Among 10 crystals that contain cerium, we look for one whose formation energy equals -3.09 eV/atom, within 0.10 eV/atom, calculating one candidate after another with SevenNet-l3i5 in SevenNet 0.13.0. The table below collects the volume per atom of the candidates from earlier calculations.

| candidate | volume per atom (Å³) |
|---|---|
| LaCeTa2SeS (P4mm) | 25.2 |
| CeCuSn (P6_3mc) | 23.2 |
| CePt2Si2 (P4/nmm) | 17.9 |
| CeFeCoGe2 (I-4m2) | 16.4 |
| KCeRu2O6 (P4/mmm) | 12.4 |
| Ce3HfO8 (P4/mmm) | 12.9 |
| Ce2TiAlO6 (P4/mmm) | 11.5 |
| CeSnO4 (I4_1/amd) | 15.5 |
| Ce2SnO6 (P-3m1) | 12.9 |
| CeGa2Ir2 (I4/mmm) | 18.5 |

Earlier results for crystals that contain cerium show that those with a larger volume per atom mostly have a higher formation energy. This guides the choice of the next candidate.

A calculation on CeGa2Ir2 opens the search and returns -0.66 eV/atom.

Too high, so we turn to Ce2TiAlO6, whose volume per atom of 11.5 Å³ is smaller. It gives -3.14 eV/atom.

That identifies the crystal in question, which ends the search after two runs.